**Screening crystals of three elements for a target minimum direct gap**

The search looks among 12 crystals of three elements for one with a minimum direct gap of 1.146 eV, to within 0.200 eV. Candidates are calculated one after the other with r2SCAN+D4 in VASP. The calculations start from structures that had already been relaxed with HSE06. For each candidate, the mean atomic mass is already known:

```
candidate	structure	mean atomic mass (u)
SrZnO2	R-3m	46.2
LaLuSe3	Pnma	110.2
AlAgSe2	I-42d	73.2
SrCaF4	P4/mmm	33.9
BaBiO3	R-3	78.9
CaZnO2	R-3m	34.4
LaLuO3	Pnma	72.4
GaAlSb2	I-42d	85.1
Ba2SrS3	Immm	76.4
LaLuS3	Pnma	82.0
BaZnO2	R-3m	58.7
Si2N2O	Cmc2_1	20.0
```

Earlier results for crystals of three elements show that those with a higher mean atomic mass mostly have a smaller minimum direct gap. This guides the choice of the next candidate.

For the first candidate, SrZnO2, the result is 3.338 eV.

Since the value is too high, the search turns to a higher mean atomic mass, choosing Ba2SrS3 (76.4 u). It gives 2.767 eV.

The result is above the target. The next candidate, GaAlSb2, has a higher mean atomic mass of 85.1 u and gives 1.205 eV.

Since the value is within the tolerance, this crystal is the answer, and no further crystals need to be checked.